**Searching among films with (110) faces that contain oxygen for a given ionisation energy**

Which of 10 films with (110) faces that contain oxygen has an ionisation energy of 6.1 eV, within 0.1 eV? The ionisation energy is calculated for one candidate at a time with PBE in SIESTA 5.4.2.

The table below lists the band gap of every candidate, taken from earlier calculations.

| candidate | crystal structure | film | band gap (eV) |
|---|---|---|---|
| Mg3Zn2O5(110) | I4/mmm | 8.6 Å | 2.3 |
| Na2HgO2(110) | I4/mmm | 7.4 Å | 1.8 |
| VCrO4(110) | I4_1md | 6.8 Å | 0.3 |
| BaWO4(110) | I4_1/amd | 11.3 Å | 4.2 |
| V2Cd2O7(110) | C2/m | 11.1 Å | 2.6 |
| ZrO2(110) | I4_1/amd | 5.6 Å | 3.8 |
| Nb2O5(110) | C2/m | 3.7 Å | 2.4 |
| Mg2CdO3(110) | I4/mmm | 6.7 Å | 1.4 |
| ZnBeO2(110) | I-42d | 4.6 Å | 2.8 |
| HfSiO4(110) | I4_1/amd | 9.4 Å | 4.4 |

Among films with (110) faces that contain oxygen, a larger band gap has mostly gone with a higher ionisation energy in earlier results, and the search uses this as a guide.

First, Na2HgO2(110) is calculated. Its ionisation energy is 4.5 eV.

The result is below the target. The next candidate, ZrO2(110), has a larger band gap of 3.8 eV and gives 6.5 eV.

That is too high, so a crystal with a smaller band gap comes next: ZnBeO2(110), whose band gap is 2.8 eV. It gives 6.1 eV.

Since the value is within the tolerance, this crystal is the answer, and no further crystals need to be checked.